Which of 12 crystals of space group P4/mmm has a density of 8.33 g/cm³, within 0.20 g/cm³? We calculate the density for one candidate at a time, with MEAM in LAMMPS 22 Jul 2025. For all candidates the mean atomic mass is known in advance. Here it is:

| candidate | mean atomic mass (u) |
|---|---|
| Al4CoNi3 | 42.9 |
| Fe9Co5Ni2 | 57.2 |
| MnFe2Ni9 | 57.9 |
| TiAlN2 | 25.7 |
| Fe7Co4Ni3 | 57.3 |
| MnFe2Ni2 | 56.8 |
| MnFe3 | 55.6 |
| LiMg | 15.6 |
| Fe13Ni3 | 56.4 |
| CoCu3 | 62.4 |
| FePd | 81.1 |
| MnCo3 | 57.9 |

Earlier data on crystals of space group P4/mmm show a trend. Those with a higher mean atomic mass mostly also have a higher density. We let this trend guide the search.

Candidate one is MnCo3. The calculation gives 8.60 g/cm³. We need a lower value, so we move to a lower mean atomic mass. MnFe3 has 55.6 u and gives 7.78 g/cm³. The result lies below the target. The next candidate needs a higher mean atomic mass. We take Fe7Co4Ni3 (57.3 u) and get 8.22 g/cm³. This crystal fits the target of 8.33 g/cm³. We end the search here.